At what biaxial strain in the (001) plane does Rb2PtI6 (Fm-3m) reach a volume per atom of 38.078 Å³, within 0.080 Å³? Calculations with PET-MAD-S 1.6+D3(BJ) in UPET can answer that, as follows. Runs can be set up at -3, -1.5, 0 and +1.5 %, but not at any setting other than these.

I started at 0 %, which gives 38.606 Å³. So far the result is too high, and because stretching a crystal usually gives it more volume, the search moves to −3 %. That run gives 37.498 Å³. Fitting a straight line to the last two runs gives roughly −1.4 %. Taking the nearest available setting, −1.5 %, the result is 38.037 Å³. This result is close enough to 38.078 Å³, and the search ends after three runs.